Finding the pressure that gives CoPtO2 (R-3m) a chosen lattice parameter c

Suppose we want the lattice parameter c of CoPtO2 (R-3m) to be 17.670 Å, within 0.002 Å. At which pressure does this happen? We find out through calculations with PBEsol, run in the unnamed code. Only 0, 1.5, 3 and 4.5 GPa are available as settings for the runs, and any answer must be chosen from among them.

To get started, we calculate at 0 GPa and obtain 17.720 Å. Because the current value is too high, we need to push it the other way. Here a basic physical fact helps: pressure usually shortens the lattice parameters. Following it, we choose 1.5 GPa and obtain 17.703 Å. A linear estimate from the last two runs points to roughly 4.4 GPa. The nearest setting we can use is 4.5 GPa, which gives 17.670 Å. The result lies within the tolerance, which means the search is finished. Reaching 17.670 Å took three runs.